# Picking a crystal from the films that contain phosphorus by its ionisation energy

Goal: among 9 films that contain phosphorus, one with an ionisation energy of 5.81 eV, within 0.03 eV. I run LDA in VASP 6.6.1 on the candidates one after the other. Listing the mean nearest-neighbour distance of each candidate, taken from calculations done before:

```
candidate          crystal structure   film  mean nearest-neighbour distance (Å)
Al5AsP4(11-20)                   R3m  3.9 Å                                 2.29
Ga3SbP2(11-20)                  P3m1  6.0 Å                                 2.37
AlGa4As3P2(11-20)                R3m  3.9 Å                                 2.33
BP(110)                  zinc blende  6.4 Å                                 1.90
GaIn2P3(100)                    Imm2  8.0 Å                                 2.39
AlInSbP(11-20)                   R3m  6.3 Å                                 2.48
GaPO4(110)                    C222_1  4.8 Å                                 1.59
B3SbAsP(11-20)                  P3m1  3.4 Å                                 1.94
Al2In3AsP4(11-20)                R3m  6.1 Å                                 2.41
```

Among films that contain phosphorus, a larger mean nearest-neighbour distance has mostly gone with a lower ionisation energy in earlier results, so I let that guide the choice. For Ga3SbP2(11-20), the first candidate, the result is 5.29 eV. The result is below the target, so I picked Al5AsP4(11-20), with a smaller mean nearest-neighbour distance of 2.29 Å. Result: 6.11 eV. A straight line through the last two results puts the target at a mean nearest-neighbour distance of about 2.32 Å. Among those left, AlGa4As3P2(11-20) comes nearest (2.33 Å), and it gives 5.58 eV. Stopping the search. By the guiding rule and what I have computed, the mean nearest-neighbour distance of the crystal I am after should sit between 2.29 Å and 2.33 Å. None of the remaining candidates lies there. Closest so far: AlGa4As3P2(11-20), at 5.58 eV.